Calculations with optB88-vdW, performed in SIESTA 5.4.2, are used to locate the thickness of a film with (110) faces at which InSb (zinc blende) has an ionisation energy of 4.533 eV, within 0.003 eV. The crystal structures used here had previously been relaxed with r2SCAN. Calculations are available only at the following settings: 6.9, 9.2, 11.5 and 13.8 Å.

At 13.8 Å, the starting point, the calculation returns 4.526 eV. The search began at the very edge of the available settings, and that first result fell short. The next step was therefore 9.2 Å, and it produced 4.580 eV.

Since the target falls between the values found at 9.2 Å and 13.8 Å, a setting in between, 11.5 Å, is tried next. The result is 4.534 eV. That is close enough to the target of 4.533 eV, so the search stops after three runs.